### The maximum gap near the Fermi level across point defects in crystals that contain tin and the crystal closest to a target

Target: a maximum gap near the Fermi level of 3.228 eV, with a tolerance of 0.100 eV, from a pool of 9 point defects in crystals that contain tin. We calculate candidates one by one with r2SCAN in VASP 6.6.1. The table shows the distance to the site's neighbours of every candidate, taken from earlier calculations.

| candidate | crystal structure | defect | mean distance to neighbours (Å) |
|---|---|---|---|
| Ba2TiSnO6 | Fm-3m | Sc-doped, cell of 40 atoms | 2.0848 |
| Si3Ge2SnN8 | Pm | In-doped, cell of 28 atoms | 2.0465 |
| SnO2 | – | In-doped, sheet, cell of 36 atoms | 2.1625 |
| HfSnS4 | Imma | Br-doped, cell of 24 atoms | 2.8840 |
| Pt2SnS6 | – | Br-doped, sheet, cell of 27 atoms | 2.9043 |
| Sr2HfSnO6 | I4/m | In-doped, cell of 40 atoms | 2.1254 |
| SiGe2SnO8 | C2/m | Al-doped, cell of 48 atoms | 1.9103 |
| ThPtSn | half-Heusler | La-doped, cell of 24 atoms | 3.0274 |
| Si3Ge4Sn3 | Cm | Al-doped, cell of 30 atoms | 2.5788 |

For point defects in crystals that contain tin, earlier results point to a pattern: when the distance to the site's neighbours is larger, the maximum gap near the Fermi level is mostly smaller. We choose candidates with that in mind. For In-doped Sr2HfSnO6, the first candidate, the maximum gap near the Fermi level is 4.703 eV. Since that is too high, we choose Al-doped Si3Ge4Sn3, with a larger distance to the site's neighbours of 2.5788 Å, and obtain 0.268 eV. Drawing a line through the last two points, the target sits near a distance to the site's neighbours of 2.2762 Å. In-doped SnO2 comes closest with 2.1625 Å and gives 3.192 eV. That is close enough to 3.228 eV. This crystal is the answer, and the search took three runs.